Using the unnamed code with PBEsol, elastic constant C44 is calculated candidate by candidate to find which of 8 crystals of space group P6/mmm that contain boron reaches 77.2 GPa within 7.0 GPa. From earlier calculations, the formation energy of every candidate is already known and is given in the following table.

```
candidate	formation energy (eV/atom)
NbB2	-0.790
YPt6B2	-0.680
CeYCo6B4	-0.546
VB2	-0.800
TaB2	-0.713
LaAg3B2	0.348
HfB2	-1.082
MoB2	-0.343
```

Earlier results for crystals of space group P6/mmm that contain boron indicate that those with a higher formation energy mostly have a lower elastic constant C44, which is used to guide the search.

Starting with NbB2 yields 238.9 GPa. Since the value is too high, MoB2 is tried next, having a higher formation energy of -0.343 eV/atom. It yields 164.3 GPa. From a straight line through the two latest points, the target lies near a formation energy of 0.179 eV/atom. We calculate LaAg3B2, at 0.348 eV/atom, and obtain 76.9 GPa. Since this agrees with the target of 77.2 GPa, the search ends with this crystal.